## TiIr2RuO8 (Cmm2): finding the strain along [010] under uniaxial stress for a given volume per atom

The volume per atom of TiIr2RuO8 (Cmm2) is to be brought to 10.76 Å³, within 0.01 Å³, by choosing the strain along [010] under uniaxial stress. Each run is a PBE calculation in VASP. Only -1.6, -0.8, 0, +0.8 and +1.6 % may be used as settings for the runs.

A first calculation at 0 % yields 10.87 Å³. The current result is too high. Given that stretching a crystal usually gives it more volume, -1.6 % is the sensible next choice, and it yields 10.76 Å³. That is close enough to the target, so we stop here.